Which of the crystals that contain potassium reaches the wanted bulk modulus?

This page follows a search among 10 crystals that contain potassium for a bulk modulus of 71.05 GPa, within 2.00 GPa. Each candidate gets its own PET-OMat-S calculation in UPET.

Earlier calculations give the volume per atom for every candidate, as the following table shows.

| candidate | structure | volume per atom (Å³) |
|---|---|---|
| RbKCu2F6 | Fm-3m | 13.860 |
| KTaSO2 | P4mm | 18.911 |
| KLaCl4 | R-3m | 31.000 |
| KLi2Sb | Heusler | 23.475 |
| KScFe2O4 | P4/mmm | 13.617 |
| KGeAsCl2 | P-6m2 | 30.635 |
| K3TeF | Pm-3m | 30.282 |
| KMnF3 | cubic perovskite | 15.492 |
| RbKSr6 | P-6m2 | 59.586 |
| RbKHo2S4 | C2/m | 26.716 |

The choice of candidates follows earlier results for crystals that contain potassium, in which those with a larger volume per atom mostly show a lower bulk modulus.

1. We begin with KLi2Sb and obtain a bulk modulus of 24.73 GPa.
2. This is too low, so we move to a crystal with a smaller volume per atom: KScFe2O4, with 13.617 Å³. It gives 72.25 GPa.

This crystal matches the target of 71.05 GPa, and the search ends.